For LiGa2Pd (Heusler), the question is which biaxial strain in the (001) plane yields a volume per atom of 14.42 Å³ within 0.01 Å³. Calculations with r2SCAN, carried out in GPAW 26.7.0, provide the answer. Calculations are available only at the following settings: 0, +0.8, +1.6 and +2.4 %.

At +0.8 %, the initial run returns 14.30 Å³. The current value is too low, and the physics offers a clear guide here: stretching a crystal usually gives it more volume. Following this, the search turns to +1.6 %, where the value is 14.36 Å³. The last two runs, joined by a straight line, point to roughly +2.40 %. At +2.4 %, the closest setting available, the value is 14.42 Å³. The value falls within the tolerance, and the search stops here, having used three runs.